Here 17 crystals of three elements are searched for a mean nearest-neighbour distance of 2.78 Å, within 0.03 Å, with one candidate at a time calculated by SevenNet-l3i5 in SevenNet. Already known for each candidate is the mean atomic mass, given in the following table.

| candidate | mean atomic mass (u) |
|---|---|
| Fe2Co2Ni (R3m) | 57.6 |
| Zn4SeO3 (Amm2) | 48.6 |
| Cd5Te4S (R3m) | 110.5 |
| NbMoSe4 (Cmmm) | 84.1 |
| GeSn2C (R3m) | 80.5 |
| Sc3InN4 (Fmmm) | 38.2 |
| Ta5CrN6 (P-31m) | 86.7 |
| NbGaC2 (P6_3mc) | 46.7 |
| Si3GeC2 (Cmc2_1) | 30.2 |
| Al7GaN8 (P3m1) | 23.2 |
| GaIn2P3 (P3m1) | 65.4 |
| HfWO5 (Pmn2_1) | 63.2 |
| SiGeO4 (C2/m) | 27.5 |
| Sn3PbO8 (Immm) | 57.6 |
| SrZnPt (Ima2) | 116.0 |
| Si2GeC (P-4m2) | 35.2 |
| YCrO3 (Pnma) | 37.8 |

For crystals of three elements, earlier results indicate that the mean nearest-neighbour distance is mostly larger where the mean atomic mass is higher. The search uses this as a guide.

To begin with, YCrO3 is calculated and yields 2.07 Å. Too low a result calls for a higher mean atomic mass, and Cd5Te4S, with 110.5 u, gives 2.78 Å. The crystal thus meets the target within the tolerance, and the search ended.